The aim is an effective hole mass of 0.25 mₑ (within 0.01 mₑ) among 10 crystals of space group P31m. PBEsol calculations in the unnamed code treat one candidate at a time. From earlier calculations, the band gap of every candidate is already known and is given in the following table.

\begin{tabular}{lr}
\hline
candidate & band gap (eV) \\
\hline
Mg3Si2GeP3N3 & 1.571 \\
MgZn2Cd3Te6 & 1.056 \\
Zn5CdTe3Se3 & 0.563 \\
Al2Ga3InAs6 & 0.408 \\
Al3Ga2InP6 & 1.453 \\
Al5InP6 & 1.748 \\
MgCd5SeS5 & 1.286 \\
Al2Ga3InN6 & 2.073 \\
Al2GaAg3S6 & 1.328 \\
Mg3ZnCd2Te6 & 1.300 \\
\hline
\end{tabular}

Guided by earlier results for crystals of space group P31m, in which a larger band gap mostly accompanies a larger effective hole mass, the search picks candidates accordingly.

For Mg3Si2GeP3N3, the first candidate, the calculated effective hole mass is 0.39 mₑ.

Since the value is too high, MgZn2Cd3Te6 is tried next, having a smaller band gap of 1.056 eV. It yields 0.23 mₑ.

A straight line through the last two results puts the target at a band gap of about 1.120 eV. Closest among those left is MgCd5SeS5 (1.286 eV), which gives 0.38 mₑ.

Combining the completed calculations with the search criterion places the band gap of the sought crystal between 1.056 eV and 1.286 eV. None of the untested candidates lies within this window. Among the crystals computed so far, MgZn2Cd3Te6 came closest, with 0.23 mₑ.